Here the aim is to adjust the biaxial strain in the (111) plane until the mean nearest-neighbour distance of Si4Ge3C (P-43m) comes within 0.001 Å of 2.166 Å. Each run is a calculation with PBEsol in GPAW 26.7.0. The calculations can be carried out only at the following settings: 0, +1, +2 and +3 %.

Our starting point is 0 %, which gives 2.148 Å. The value so far is too low. We know that stretching a crystal usually moves its atoms apart, so the next setting to try is +1 %. It gives 2.154 Å. A straight line through the last two results reaches the target at about +3.0 %. The nearest available setting is +3 %, which gives 2.166 Å. Since this value is close enough to the target of 2.166 Å, the search is complete. It took three runs.